# Finding the right biaxial strain in the (0001) plane for a chosen density in Hf3Al3C5 (P6_3/mmc)

At which biaxial strain in the (0001) plane does the density of Hf3Al3C5 (P6_3/mmc) reach 8.83 g/cm³, give or take 0.01 g/cm³? Calculations with PBEsol in the unnamed plane-wave code can answer that. Results can be obtained for -1, -0.5, 0, +0.5 and +1 % and nothing in between.

To begin with, a run at 0 % gives 8.70 g/cm³.

With the current value too low, we can use a simple physical fact. Stretching a crystal usually lowers its density. Following this, the search moves to -0.5 % and obtains 8.76 g/cm³.

A straight line through the last two runs reaches the target at about -1.08 %. The nearest available setting is -1 %, which gives 8.83 g/cm³.

That is close enough, and the search ends.